### Tuning the density of GeBiSbTe4 (Cm) by biaxial strain in the (100) plane

Target: a density of 6.78 g/cm³ for GeBiSbTe4 (Cm), within 0.02 g/cm³. Variable: biaxial strain in the (100) plane. Method: rev-vdW-DF2 in Quantum ESPRESSO. The set of possible settings is fixed. It consists of -3.6, -2.4, -1.2 and 0 %.

Start at -2.4 %. Result: 6.87 g/cm³. Because stretching a crystal usually lowers its density and the current value is too high, the next setting to try is 0 %. This yields 6.68 g/cm³.

From the last two runs, a straight line puts the target at about -1.3 %. At -1.2 % the value is 6.77 g/cm³. That meets the tolerance, and the search stops after three runs.

All runs are collected below. They appear in the order in which they were made.

```
strain (%)  density (g/cm³)
-2.4                   6.87
0                      6.68
-1.2                   6.77
```